**Control of volume per atom in NiWPb2O6 (Fm-3m) by strain along [001] under uniaxial stress**

At which strain along [001] under uniaxial stress does the volume per atom of NiWPb2O6 (Fm-3m) reach 12.349 Å³, within 0.008 Å³? This is answered by calculations with PBEsol in VASP. The setting can take only the values -2, -1, 0, +1 and +2 %, and each run uses one of these.

At -1 %, the starting point, the result is 12.264 Å³. So far the value is too low. It is known that stretching a crystal usually gives it more volume. The search therefore moves to +1 %, with the result 12.344 Å³. This agrees with the target of 12.349 Å³ to within the tolerance, which ends the search after two runs.